Finding a wanted change in volume per atom among arsenic-doped crystals that contain phosphorus

Using UPET 0.3.1 with PET-OMat-S, we go through 12 arsenic-doped crystals that contain phosphorus, one at a time, to find a change in volume per atom of 0.607 % within 0.050 %.

The table below lists the distance to the site's neighbours for every candidate, taken from earlier calculations.

| candidate | crystal structure | defect | mean distance to neighbours (Å) |
|---|---|---|---|
| TaPO5 | C2/c | As-doped, cell of 28 atoms | 1.71 |
| Al3In3Sb4P2 | P3m1 | As-doped, cell of 36 atoms | 2.70 |
| CdGeP2 | I-42d | As-doped, cell of 32 atoms | 2.55 |
| Au2P3 | C2/m | As-doped, cell of 30 atoms | 2.38 |
| NiWP | P-62m | As-doped, cell of 27 atoms | 2.29 |
| InTlP2S7 | C2 | As-doped, cell of 33 atoms | 2.20 |
| Mg3P2 | Ia-3 | As-doped, cell of 40 atoms | 2.65 |
| Pd8PI | P-4 | As-doped, cell of 40 atoms | 2.47 |
| CaFeP2O7 | P-1 | As-doped, cell of 44 atoms | 1.72 |
| YPO4 | I4_1/amd | As-doped, cell of 36 atoms | 1.71 |
| AlGa2PN2 | Cm | As-doped, cell of 36 atoms | 2.33 |
| In2PN | P-4m2 | As-doped, cell of 32 atoms | 2.59 |

Earlier results for arsenic-doped crystals that contain phosphorus show that those with a larger distance to the site's neighbours mostly have a smaller change in volume per atom. We use this to guide the choice.

First up is As-doped CaFeP2O7. Its change in volume per atom is 1.667 %. Too high. We move to As-doped AlGa2PN2, whose distance to the site's neighbours is larger at 2.33 Å, and get 0.833 %. A linear estimate from the last two results points to a distance to the site's neighbours near 2.50 Å. Among those left, As-doped Pd8PI is closest with 2.47 Å, and its result is 0.674 %. A straight line through the last two results puts the target at a distance to the site's neighbours of about 2.53 Å. Of the crystals left, As-doped CdGeP2 comes nearest, at 2.55 Å, and gives 0.824 %. Against expectation, As-doped CdGeP2 ends up further from the target. The distance to the site's neighbours is only part of the picture, and the search continues. We need to come down, so we try a larger distance to the site's neighbours: As-doped Al3In3Sb4P2 at 2.70 Å, which gives 0.613 %. That meets the target of 0.607 %, and this crystal is the one we were after.